The aim is to find the biaxial strain in the (100) plane at which the band gap of V2O5 (Pmmn) reaches 1.749 eV, within 0.005 eV. This is determined by a series of PBEsol calculations in VASP. Within this study, a crystal can be evaluated at -0.5, 0, +0.5 and +1 % only.

The initial setting is -0.5 %. This gives 1.719 eV. The first run used the extreme setting, and the value it gave is too low. Only settings on one side of the range remain, so +0.5 % is tried next. It gives 1.782 eV.

The last two results, joined by a straight line, point to about -0.02 %. Calculation at the nearest available setting, 0 %, returns 1.752 eV. With this result inside the tolerance, the search is complete after three runs.